To find the pressure giving ZrAg (P4/nmm) a basal-plane product of resistivity and mean free path of 11.488 ×10⁻¹⁶ Ω m² (tolerance 0.050 ×10⁻¹⁶ Ω m²), a series of PBEsol calculations was run in the unnamed code. Settings other than 0, 3, 6, 9 and 12 GPa cannot be run.

At 6 GPa, the calculated value is 11.211 ×10⁻¹⁶ Ω m². The value lies below the target. To fix the direction, a further run at 12 GPa is made. It gives 10.827 ×10⁻¹⁶ Ω m². A straight line through the last two points meets the target at about 1.7 GPa, so the next run is at 3 GPa, the nearest available setting. It gives 11.459 ×10⁻¹⁶ Ω m². This is within the tolerance, and the search ends.